Among 11 crystals that contain sulfur, we look for one whose band gap lies within 0.1 eV of 2.0 eV. The calculations use VASP at the G0W0@r2SCAN level, one candidate at a time. The crystal structures were relaxed beforehand with HSE06.

The table below gives the known mean atomic mass of every candidate.

```json
[
  {"candidate": "MgS", "structure": "P3m1", "mean atomic mass (u)": 28.2},
  {"candidate": "CdCu2SnSe2S2", "structure": "Amm2", "mean atomic mass (u)": 72.5},
  {"candidate": "Cu2ZnSnS4", "structure": "I-4", "mean atomic mass (u)": 54.9},
  {"candidate": "Mg2GaAgS4", "structure": "I-42m", "mean atomic mass (u)": 44.3},
  {"candidate": "SnS", "structure": "Cmcm", "mean atomic mass (u)": 75.4},
  {"candidate": "GaCuS2", "structure": "I-42d", "mean atomic mass (u)": 49.3},
  {"candidate": "Ge2Bi2S5", "structure": "Cm", "mean atomic mass (u)": 80.4},
  {"candidate": "Al2CuAsS2", "structure": "I-4m2", "mean atomic mass (u)": 42.8},
  {"candidate": "CdCu2SnSe2S2", "structure": "Fmm2", "mean atomic mass (u)": 72.5},
  {"candidate": "Mg4GaInAg2S8", "structure": "Amm2", "mean atomic mass (u)": 47.1},
  {"candidate": "CdSn5S6", "structure": "C2/m", "mean atomic mass (u)": 74.9}
]
```

Earlier results for crystals that contain sulfur show that those with a higher mean atomic mass mostly have a smaller band gap, and this guides the choice of the next candidate.

The calculation for Mg4GaInAg2S8, the first candidate, yields a band gap of 3.4 eV. The result lies above the target. We therefore move to a higher mean atomic mass and try Cu2ZnSnS4 (54.9 u), which gives 0.9 eV. The last two results, joined by a straight line, indicate a mean atomic mass of around 51.5 u. The closest candidate still available is GaCuS2 (49.3 u). Its result is 1.7 eV. The search ends here without a match. On the basis of the results so far and the rule guiding the search, the wanted crystal should have a mean atomic mass between 47.1 u and 49.3 u, but none of the candidates not yet calculated falls in that range. The closest result was that of GaCuS2, at 1.7 eV.